The thickness of a film with (11-20) faces at which Ga3AlAs4 (P3m1) reaches a chosen ionisation energy

We look for the thickness of a film with (11-20) faces that brings the ionisation energy of Ga3AlAs4 (P3m1) to 5.202 eV, allowing a deviation of 0.020 eV. The runs are PBEsol calculations carried out in GPAW 26.7.0. Here the available settings are 4, 6, 8 and 10 Å, and results exist for no others.

A first calculation at 8 Å yields 5.303 eV. That lies above the target. To learn which way to move, we add a run at 4 Å, which gives 5.604 eV.

The last step went the wrong way, so the next run is at 10 Å, on the other side. It gives 5.213 eV. This is within the tolerance, so the search ends here after three runs.